The uniaxial stress of BaSrHf2O6 (P4/mmm) depends on the strain along [001] under uniaxial stress. Target: -7.78 GPa, tolerance 0.70 GPa. Each run is a PBEsol calculation in VASP. Runs are possible at -2, -1, +1 and +2 % only.

The first run is at +2 %. It gives 5.95 GPa.
Current result: too high. From physics, more stretching needs more tensile stress. So the search moves to +1 %. Result: 3.13 GPa.
A linear estimate puts the target near -2.9 %. The run at -2 %, the nearest available, gives -7.37 GPa.
The target was -7.78 GPa. This result is within the tolerance, so the search stops.

All runs are listed below in the order they were made.

| strain (%) | uniaxial stress (GPa) |
|---|---|
| 2 | 5.95 |
| 1 | 3.13 |
| -2 | -7.37 |